# Control of density in Si3N4 (P6_3/m) by pressure

At what pressure does the density of Si3N4 (P6_3/m) reach 3.305 g/cm³, within 0.010 g/cm³? Calculations with PBEsol in VASP 6.6.1 are used to answer this. Calculations are available only at 0, 5, 10 and 20 GPa.

At 0 GPa, the first run yields 3.177 g/cm³. It is known that pressure raises the density. With the value so far too low, the search moves to 5 GPa, which yields 3.240 g/cm³. A straight line through the last two runs reaches the target at about 10.2 GPa. The nearest available setting is 10 GPa, which gives 3.301 g/cm³. This meets the target of 3.305 g/cm³ within the tolerance, and no further runs are needed.